Searching crystals of space group I4mm for a target density

The question here is which of 10 crystals of space group I4mm has a density of 6.0 g/cm³, within 0.2 g/cm³. We calculate the density for one candidate at a time, using PET-MAD-S 1.6 in UPET. The mean atomic mass is known beforehand for all candidates and is given in the following table.

| candidate | mean atomic mass (u) |
|---|---|
| MoSiC | 45.3 |
| VMoSe5 | 77.4 |
| LaScInN3 | 56.8 |
| VMoO5 | 32.4 |
| VMoS5 | 43.9 |
| Pb5Te3SeS | 153.0 |
| Cs2TeICl5 | 77.5 |
| GaIn2SbP2 | 80.5 |
| Rb2InAgBrCl5 | 65.1 |
| ZnPb4Se4S | 124.2 |

Earlier results for crystals of space group I4mm show that those with a higher mean atomic mass mostly also have a higher density. We used this to guide the choice of candidates. Our first candidate, Pb5Te3SeS, gives a density of 7.8 g/cm³. Too high, so we move to a lower mean atomic mass. The candidate ZnPb4Se4S has 124.2 u and gives 7.4 g/cm³. Since the value is too high, the next choice is GaIn2SbP2, with a lower mean atomic mass of 80.5 u. Its result is 6.0 g/cm³. This is the crystal we were looking for, so the search ends here.